At what strain along [001] under uniaxial stress does the Fermi velocity of InCuAg (I4mm) reach 12.619 ×10⁵ m/s, to within 0.005 ×10⁵ m/s? This is answered with a series of r2SCAN calculations in GPAW. Calculations can be carried out only at -0.5, 0, +0.5 and +1 %, so any answer is restricted to these settings.

The search begins with a run at +1 %. The result is 12.689 ×10⁵ m/s.

The first run used a setting at the end of the available range, and its result was too high. Only settings on one side therefore remain, and the next to try is 0 %, which gives 12.619 ×10⁵ m/s. This lies within the tolerance, so the search ends.